Selecting a crystal by its effective electron mass from among crystals of three elements

The task is to find, among 14 crystals of three elements, a crystal with an effective electron mass of 0.303 mₑ, within 0.040 mₑ. Candidates are calculated one after another with r2SCAN in VASP 6.6.1. Structural relaxation was carried out beforehand, with PBEsol.

Values of the minimum direct gap from earlier calculations are available for all candidates and are listed below.

```
candidate                  minimum direct gap (eV)
ZnSiO3 (C2/m)                                 3.50
Al5As4P (R3m)                                 2.56
BaSrO4 (Pmn2_1)                               3.26
LaScO3 (Pnma)                                 4.56
ScInO3 (R3c)                                  3.48
YTaO4 (P2_1)                                  3.78
AlBN2 (P-4m2)                                 3.61
MgTiO3 (cubic perovskite)                     3.04
HfGeO4 (Pmn2_1)                               2.74
Zn5Se2S3 (Cm)                                 2.16
MgAl2S4 (spinel)                              3.03
YIn4N5 (R-3m)                                 1.01
Na2SO4 (Fddd)                                 5.86
Al3AsP2 (P3m1)                                2.89
```

Since earlier results for crystals of three elements show that a larger minimum direct gap mostly comes with a larger effective electron mass, the candidates are chosen with this in mind.

The search opens with MgAl2S4. Its effective electron mass is 0.386 mₑ. The value is above the target, which points to a smaller minimum direct gap. Accordingly, HfGeO4 (minimum direct gap 2.74 eV) is calculated and gives 0.385 mₑ. Too high. We move to a smaller minimum direct gap and take Al5As4P, whose minimum direct gap is 2.56 eV. The result is 0.323 mₑ. The result for Al5As4P, 0.323 mₑ, is close enough to the target, and the search is complete.